Control of the lattice parameter a of NaI (rock salt) by share of I replaced by Te

The target is a lattice parameter a of 6.4163 Å ± 0.0020 Å for NaI (rock salt). The required share of I replaced by Te is found from WC runs in SIESTA. The accessible settings are restricted to 0, 6.25, 12.5 and 25 %.

The first run, at 25 %, gives 6.4018 Å. The first run, at an extreme setting, gave a value too low, so only settings on one side remain. 6.25 % is next and gives 6.4191 Å.

Between 6.25 % and 25 % lies the target, and at 12.5 %, between them, the value is 6.4112 Å. No available setting reaches the target of 6.4163 Å within tolerance. The results for the neighbours 6.25 % and 12.5 % lie on either side, with 6.25 % closest at 6.4191 Å. A straight line between them meets the target at about 8.5 %.